Goal: the biaxial strain in the (0001) plane that brings the in-plane stress of GeSn2Te2Se (P-3m1) to 0.34 GPa, within 0.10 GPa. Each run is a calculation with PBEsol in Quantum ESPRESSO. For reference, the settings that can be run are -1.6, -0.8, +0.8 and +1.6 %. Values in between cannot be computed directly.

The run at +1.6 % comes out at 0.83 GPa.
The value so far is too high. Since more stretching needs more tensile stress, the next run moves to -0.8 %, which gives -0.57 GPa.
The straight line through the two latest points crosses the target at roughly +0.76 %. At +0.8 %, the nearest setting, the value is 0.37 GPa.
The result is within the tolerance, so no further runs are needed. The search took three runs in total.

The table below lists all runs described above, in the order in which they were made.

| strain (%) | in-plane stress (GPa) |
|---|---|
| 1.6 | 0.83 |
| -0.8 | -0.57 |
| 0.8 | 0.37 |